This section searches 10 films with (110) faces for an ionisation energy of 4.88 eV, with a tolerance of 0.10 eV. The ionisation energy is calculated for each candidate in turn, with PBE+D3(BJ) in CP2K 2026.2. Earlier calculations provide the band gap for all candidates, shown in the table.

```
candidate      crystal structure                    film  band gap (eV)
ZnCdTe2(110)                   –  9 Å, Te at the surface          1.645
GaP(110)                       –  10 Å, P at the surface          0.986
GeSn(110)            zinc blende        10.8 Å, H-capped          0.481
AlAs(110)            zinc blende                  12.2 Å          1.065
CaHF(110)           half-Heusler                   9.5 Å          4.229
LiCl(110)              rock salt                   3.6 Å          5.209
In2Si2O7(110)               C2/m                   5.1 Å          1.875
KF(110)                rock salt                   7.5 Å          4.622
CuI(110)             zinc blende                  10.6 Å          1.553
Hg2TeSe(110)              Pmc2_1                  11.6 Å          0.395
```

For films with (110) faces, earlier results suggest that the ionisation energy is mostly higher where the band gap is larger. The choice of candidates follows this trend.

1. The first candidate is GeSn(110), with an ionisation energy of 4.43 eV.
2. The value falls short of the target. Next is CuI(110), which has a larger band gap (1.553 eV), and it gives 4.67 eV.
3. Since the value is too low, the search turns to a larger band gap, choosing In2Si2O7(110) (1.875 eV). It gives 7.38 eV.
4. By a linear estimate from the last two results, the target lies near a band gap of 1.578 eV. The closest remaining candidate is ZnCdTe2(110) (1.645 eV), which gives 4.86 eV.

That matches the target of 4.88 eV, and the search stops with this crystal.